The aim is to find, among 8 films that contain indium, a crystal whose surface energy is 0.72 J/m² to within 0.02 J/m². Candidates are calculated one after another using PBEsol in Quantum ESPRESSO.

For each candidate, the mean nearest-neighbour distance has already been calculated. These values are as follows.

| candidate | crystal structure | film | mean nearest-neighbour distance (Å) |
|---|---|---|---|
| Sc3AlInN5(010) | Cm | 8.9 Å | 2.127 |
| In2NiAgPd(11-20) | P3m1 | 6.5 Å | 2.612 |
| Al3InN4(010) | Cm | 6.4 Å | 1.863 |
| InBAsN(11-20) | R3m | 6.9 Å | 1.774 |
| InP(110) | zinc blende | 12.5 Å | 2.524 |
| In2CS(11-20) | R3m | 3.8 Å | 2.203 |
| In2Cu(010) | C2/m | 6.9 Å | 2.568 |
| AlIn2SbP2(010) | Imm2 | 8.5 Å | 2.514 |

For films that contain indium, previous results indicate that the surface energy is mostly lower where the mean nearest-neighbour distance is larger. The choice of candidates is guided accordingly. Calculation begins with Sc3AlInN5(010), which gives 1.13 J/m². Since the value exceeds the target, the next candidate has a larger mean nearest-neighbour distance. This is AlIn2SbP2(010) (2.514 Å), which yields 0.65 J/m². The value lies below the target. Moving to a smaller mean nearest-neighbour distance, the next choice is In2CS(11-20) (mean nearest-neighbour distance: 2.203 Å), with the result 0.73 J/m². With this result inside the tolerance, the crystal is identified and the search stops.